# Crystals of two elements: identification of a crystal with a specified density

Among 16 crystals of two elements, a crystal with a density of 6.43 g/cm³, within 0.40 g/cm³, was sought. The density was calculated for one candidate at a time with AM05 in Quantum ESPRESSO 7.5.

Each candidate is listed below with its mean atomic mass, which was available before the search.

| candidate | structure | mean atomic mass (u) |
|---|---|---|
| LiAg | CsCl type | 57 |
| Lu2O3 | R-3c | 80 |
| ZnO | zinc blende | 41 |
| YZn5 | P6/mmm | 69 |
| SnTe | rock salt | 123 |
| Ni3Pt | Cu3Au type | 93 |
| Ir2P | antifluorite | 138 |
| ZnS | zinc blende | 49 |
| YH2 | fluorite | 30 |
| LiPt | CsCl type | 101 |
| Al3Pt2 | P-3m1 | 94 |
| PdO | P4_2/mmc | 61 |
| LaMg2 | cubic Laves | 63 |
| InSb | wurtzite | 118 |
| BP | zinc blende | 21 |
| KN3 | R-3m | 20 |

For crystals of two elements, earlier results indicate that the density tends to be higher when the mean atomic mass is higher. This was used to select the next candidate.

Starting with InSb, the density comes out as 5.63 g/cm³. To raise the result, a candidate with a higher mean atomic mass was selected: SnTe, with 123 u. It gives 6.54 g/cm³. The result matches the target of 6.43 g/cm³ within the tolerance, so this is the crystal sought.